The question addressed here is which of 11 crystals of space group C2/m reaches a maximum zone-centre phonon frequency without LO shift of 454 cm⁻¹, with a tolerance of 20 cm⁻¹. It is answered by calculating the maximum zone-centre phonon frequency without LO shift with PBEsol in VASP 6.6.1, candidate by candidate. Earlier calculations provide the mean nearest-neighbour distance for every candidate, as given in the following table.

```
candidate,mean nearest-neighbour distance (Å)
Si2GePbO8,1.83
Al3Ni2Rh,2.49
CoRh,2.51
LiAsSe2,2.49
Li2CdGeO4,1.98
Al5Ag,2.82
Li2VMoO4,2.03
Ba2LaTaO6,2.18
LiAu7O4,1.97
SiGe2,2.38
AlNi,2.43
```

In earlier results for crystals of space group C2/m, those with a larger mean nearest-neighbour distance have, for the most part, a lower maximum zone-centre phonon frequency without LO shift. The selection of candidates takes this into account.

1. The search begins with Si2GePbO8, for which the calculated maximum zone-centre phonon frequency without LO shift is 811 cm⁻¹.
2. Too high, so AlNi is tried next, with a larger mean nearest-neighbour distance of 2.43 Å. Its result is 391 cm⁻¹.
3. The straight line defined by the last two results meets the target at a mean nearest-neighbour distance of approximately 2.34 Å. The next calculation is therefore for SiGe2, whose mean nearest-neighbour distance of 2.38 Å is the closest available, and it gives 461 cm⁻¹.

The search ends with SiGe2, which gives 461 cm⁻¹ and thus lies within the tolerance. In all, three runs were made.